At which strain along [100] under uniaxial stress does the transverse strain of AlIn3As4 (Cm) come to 0.5 %, within 0.1 %? We answer this with PBE runs in GPAW. The only settings we can calculate are -2, -1, +1 and +2 %.

At +2 % the calculation returns -0.4 %. The current value is too low. Because a crystal that is stretched in one direction usually shrinks across it, the search continues with -1 % and gets 0.2 %.

The linear estimate from the last two runs points to -2.5 %. We run at -2 %, the closest setting we have, and get 0.5 %. That is within the tolerance. The search takes three runs in total.